### Determination of the thickness of a film with (10-10) faces that gives InP (wurtzite) a specified surface energy

The question considered here is the thickness of a film with (10-10) faces at which InP (wurtzite) attains a surface energy of 0.612 J/m², with a tolerance of 0.006 J/m². Calculations with PET-MAD-S 1.6, carried out in UPET, are used to answer it. Calculations are available only at 3.6, 7.3, 10.9 and 14.6 Å.

Initially, a run is made at 10.9 Å. It returns 0.630 J/m². The value is too high, and one run alone does not indicate the direction of change. A second run at 3.6 Å is therefore made, giving 0.502 J/m². With the target enclosed by the runs at 3.6 Å and 10.9 Å, the next calculation is placed between them, at 7.3 Å. It yields 0.613 J/m². This is within the tolerance of the target, and the search ends here.